The effective hole mass of crystals of four elements and a search for a set value

We look for a crystal among 12 crystals of four elements with an effective hole mass of 2.0 mₑ. A result within 0.1 mₑ counts. Each candidate is calculated on its own with PBEsol in GPAW.

Earlier calculations give the band gap for each candidate. They are listed in the table below.

```
candidate,structure,band gap (eV)
MgZn6CdO8,Cm,0.750
RbSr2AsI2,P-6m2,0.809
Y2TlCuS4,Cmcm,0.719
Al2GaInS6,R3,1.607
TiCdSb2S6,R3,0.754
K3NaTe2O6,P-3,3.519
LiZr2BiSe6,Pmm2,0.324
Nb2B2SO7,Cm,1.072
NaAsCO,R3m,2.814
Sb2As2Te3S3,Cm,0.429
In2CdGeP4,I-42m,0.699
Zr2HfSiO8,I-42m,4.091
```

For crystals of four elements, earlier results show that the band gap and the effective hole mass mostly rise together. So a larger band gap points to a larger effective hole mass. I chose candidates with this in mind. We start with Sb2As2Te3S3. The result is 0.6 mₑ. The result is below the target. The next candidate should have a larger band gap. We choose K3NaTe2O6, at 3.519 eV. It gives 1.9 mₑ. This result is within the tolerance, so the search is over. This is the crystal we wanted.